Using VASP 6.6.1 and PBEsol, the ionisation energy of 10 films with (11-20) faces that contain phosphorus is calculated one candidate at a time until a value of 4.881 eV within 0.030 eV is found.

Earlier calculations give the mean nearest-neighbour distance of every candidate, as listed in the following table.

```
candidate,crystal structure,film,mean nearest-neighbour distance (Å)
AlGa3InP5(11-20),R3m,5.9 Å,2.356
CdGeAsP(11-20),R3m,8.2 Å,2.361
Al3Ga2As3P2(11-20),R3m,4.0 Å,2.348
EuZn2AsP(11-20),P3m1,4.1 Å,2.489
Al4GaSb3P2(11-20),R3m,8.3 Å,2.495
In5As4P(11-20),R3m,4.3 Å,2.560
In3Sb2P(11-20),P3m1,6.7 Å,2.681
ZnGaPS(11-20),R3m,7.6 Å,2.298
Ga3SbAsP(11-20),P3m1,8.1 Å,2.424
CdSnAsP(11-20),R3m,4.2 Å,2.479
```

Earlier results for films with (11-20) faces that contain phosphorus show that those with a larger mean nearest-neighbour distance mostly have a lower ionisation energy. For films with (11-20) faces that contain phosphorus, this is used to guide the choice.

1. A value of 3.400 eV is calculated for the first candidate, EuZn2AsP(11-20).
2. As the last value lies below the target, Al3Ga2As3P2(11-20), with a smaller mean nearest-neighbour distance of 2.348 Å, follows. It yields 5.601 eV.
3. A straight line through the last two results puts the target at a mean nearest-neighbour distance of about 2.394 Å. Of the remaining candidates, Ga3SbAsP(11-20) comes nearest (2.424 Å) and gives 4.877 eV.

This crystal is therefore the one sought, and the search ends after three runs.